Picking one of the crystals of space group P6_3/mmc by its Young's modulus

Goal: find which of 12 crystals of space group P6_3/mmc has a Young's modulus of 74 GPa, within 9 GPa. We calculate the Young's modulus one candidate at a time with PBE in CP2K 2026.2. The table lists the mean nearest-neighbour distance of every candidate, taken from earlier calculations.

```
candidate  mean nearest-neighbour distance (Å)
Al                                      2.8382
C                                       1.5446
HfC                                     2.2040
ScN                                     2.1507
Hf2SN2                                  2.2502
AlN                                     1.9129
LaLuO3                                  2.2398
YP                                      2.7698
Ti2AlN                                  2.2719
LaMoGe3                                 2.7257
YN                                      2.3259
Cu                                      2.5775
```

Earlier results for crystals of space group P6_3/mmc show that those with a larger mean nearest-neighbour distance mostly have a lower Young's modulus. This guides the choice of candidates.

First candidate: ScN. Its Young's modulus comes out at 184 GPa. That is too high, so we move to a crystal with a larger mean nearest-neighbour distance: Ti2AlN, at 2.2719 Å. It gives 285 GPa. This does not fit the rule of thumb: Ti2AlN lands further from the target. Other things besides the mean nearest-neighbour distance matter, so we keep searching. We need a lower value and turn to Cu, with a larger mean nearest-neighbour distance of 2.5775 Å. It returns 129 GPa. A straight line through the last two results puts the target at a mean nearest-neighbour distance of about 2.6852 Å. Of the candidates left, LaMoGe3 comes nearest (2.7257 Å) and gives 160 GPa. LaMoGe3 goes the wrong way despite its mean nearest-neighbour distance. The mean nearest-neighbour distance alone does not decide the outcome, and the search goes on. We need a lower value and turn to Al, with a larger mean nearest-neighbour distance of 2.8382 Å. It returns 75 GPa. The result meets the target of 74 GPa, so this crystal is the answer.